**Memo: strain along [1-100] under uniaxial stress needed to reach a target mean nearest-neighbour distance for ZnS (P6_3mc)**

Question: at which strain along [1-100] under uniaxial stress does the mean nearest-neighbour distance of ZnS (P6_3mc) reach 2.308 Å, within 0.001 Å? Calculations with PBEsol in GPAW 26.7.0 are used to answer it. Runs are available only at -3, -2, -1 and 0 %.

Run 1 was made at 0 % and gave 2.318 Å.

Current result: too high. It is known that stretching a crystal usually moves its atoms apart. That points to −2 %, which gives 2.308 Å.

This lies within tolerance of the target of 2.308 Å, and the search ends after two runs.